**Crystals of space group P2/c screened for a target density**

Which of the 10 crystals of space group P2/c reaches a density of 7.83 g/cm³, within 0.08 g/cm³? The candidates are calculated in turn with HSE06, using the unnamed plane-wave code.

For all candidates, the mean atomic mass is known in advance:

| candidate | mean atomic mass (u) |
|---|---|
| NiWO4 | 51.1 |
| MnWO4 | 50.5 |
| TaGaO4 | 52.4 |
| NbInO4 | 45.3 |
| CuWO4 | 51.9 |
| TaInO4 | 60.0 |
| Ta2Pd5Ir5 | 154.6 |
| MgWS4 | 56.1 |
| MgWO4 | 45.4 |
| NbTlO4 | 60.2 |

Among crystals of space group P2/c, a higher mean atomic mass has mostly been found together with a higher density in earlier results. The search makes use of this.

1. For TaGaO4, taken first, the result is 8.22 g/cm³.
2. The result exceeds the target. The next candidate therefore has a lower mean atomic mass: MnWO4 (50.5 u), which gives 7.22 g/cm³.
3. Since the value lies below the target, CuWO4 follows, with its higher mean atomic mass of 51.9 u. It yields 7.85 g/cm³.

This agrees with the target of 7.83 g/cm³ within the tolerance, which identifies the crystal sought after three runs.